Which of 12 crystals of space group R3m has a transverse speed of sound of 2.738 km/s, within 0.090 km/s, is examined here with PET-MAD-S 1.6 in UPET 0.3.1, the transverse speed of sound being calculated for one candidate at a time.

The following table lists the candidates together with their mean nearest-neighbour distance, taken from earlier calculations.

| candidate | mean nearest-neighbour distance (Å) |
|---|---|
| Mg5Se2S3 | 2.481 |
| Al7As5P2 | 2.421 |
| Ge2SnN4 | 1.979 |
| Ga4CdSb4Se | 2.619 |
| Rb3KZnP2 | 2.882 |
| VMoC2 | 1.974 |
| HfTa2NbC4 | 2.244 |
| Si6SnC | 2.160 |
| Re3MoTe4S4 | 2.492 |
| Ge4SeS7 | 2.429 |
| SrCuAgSi | 2.693 |
| Al2PN | 2.023 |

Among crystals of space group R3m, a larger mean nearest-neighbour distance has been found in earlier results to go mostly with a lower transverse speed of sound, and the selection was guided accordingly.

A value of 3.531 km/s is found for the first candidate, Al7As5P2. The value is too high, and SrCuAgSi, having a larger mean nearest-neighbour distance of 2.693 Å, is therefore examined. It gives 2.314 km/s. A linear estimate from the two most recent results suggests a mean nearest-neighbour distance of roughly 2.598 Å. The closest candidate left is Ga4CdSb4Se, at 2.619 Å, which yields 2.165 km/s. The rule of thumb is not borne out by Ga4CdSb4Se, whose result lies further from the target. Factors other than the mean nearest-neighbour distance are evidently involved, and further candidates are calculated. To raise the result, a crystal with a smaller mean nearest-neighbour distance is selected: Ge4SeS7 (2.429 Å). Its calculation yields 2.765 km/s. At 2.765 km/s, Ge4SeS7 lies within the tolerance, and four runs were required to find it.